Finding the strain along [100] under uniaxial stress that gives Ga2In2AsN3 (Pm) a chosen density

For Ga2In2AsN3 (Pm), the question is which strain along [100] under uniaxial stress brings the density to 6.163 g/cm³ within 0.005 g/cm³. Calculations with PBE in VASP were used to find out. Because the available runs cover just -1.5, -0.75, 0, +0.75 and +1.5 %, the question can only be answered to the resolution of these settings.

Starting at 0 % gives a value of 6.114 g/cm³. It is known that stretching a crystal usually lowers its density. As the result up to this point was too low, this pointed towards −0.75 %, which gave 6.137 g/cm³. A straight line through the last two runs reaches the target at about −1.60 %. The nearest available setting is −1.5 %, which gives 6.163 g/cm³. This is close enough to 6.163 g/cm³ to meet the tolerance, and so the search ended.